Among 9 crystals of space group R3m, a crystal with a minimum direct gap of 1.11 eV ± 0.08 eV is sought. Candidates are calculated one by one with PBEsol in Quantum ESPRESSO.

Table: formation energy of the candidates, from earlier calculations.

| candidate | formation energy (eV/atom) |
|---|---|
| Sc2Ni2SnTe | -0.84 |
| Ga3In4AsP6 | -0.24 |
| Al3Ga2As4P | -0.41 |
| Mg2Zn2CdS5 | -1.00 |
| Y2ScAlN4 | -1.65 |
| BaMgSO | -1.95 |
| Al2B3As5 | 0.04 |
| KNbO3 | -2.61 |
| Zn4PbS5 | -0.68 |

The selection uses a trend seen in earlier results for crystals of space group R3m: a higher formation energy mostly comes with a smaller minimum direct gap.

Starting with BaMgSO gives 2.52 eV.

Since the result exceeds the target, the search turns to Zn4PbS5, whose formation energy is higher, at -0.68 eV/atom. Its result is 1.25 eV.

A straight line through the previous two results gives a formation energy of about -0.54 eV/atom for the target. Next is Al3Ga2As4P (-0.41 eV/atom), the nearest remaining, with 1.16 eV.

This is within the tolerance of the target, so this crystal is the one sought.